This entry documents a search for the biaxial strain in the (001) plane at which Na2HgO2 (I4/mmm) attains a density of 6.47 g/cm³ (tolerance 0.02 g/cm³), using PBEsol in Quantum ESPRESSO 7.5. Calculations are available only at the following settings: -4.5, -3, -1.5 and 0 %.

A first calculation at 0 % gives 5.99 g/cm³.

As stretching a crystal usually lowers its density, and the value obtained so far was too low, the search continued with -3 %. The result was 6.31 g/cm³.

On a straight line through the last two results, the target lies at approximately -4.5 %. At -4.5 %, the closest available setting, the value is 6.47 g/cm³.

With this result the target of 6.47 g/cm³ is met within the tolerance, and the search ends.